For Si3P4 (P6_3/m), the lattice parameter c should come to 3.6740 Å, within 0.0030 Å, and the task is to find the pressure that does this. Calculations are made with RPBE in ABINIT. The calculations can be set up at 0, 1, 2, 3 and 4 GPa, and at no other settings.

The run at 0 GPa comes out at 3.6910 Å. So far the result is too high. It is known that pressure usually shortens the lattice parameters. That points to 2 GPa as the next setting, and it gives 3.6623 Å. A linear estimate from the last two points puts the target near 1.2 GPa. I run at 1 GPa, the closest setting, and get 3.6759 Å. This meets the target of 3.6740 Å within the tolerance, which ends the search.

For reference, here are all of these runs in the order they were carried out.

| pressure (GPa) | c (Å) |
|---|---|
| 0 | 3.6910 |
| 2 | 3.6623 |
| 1 | 3.6759 |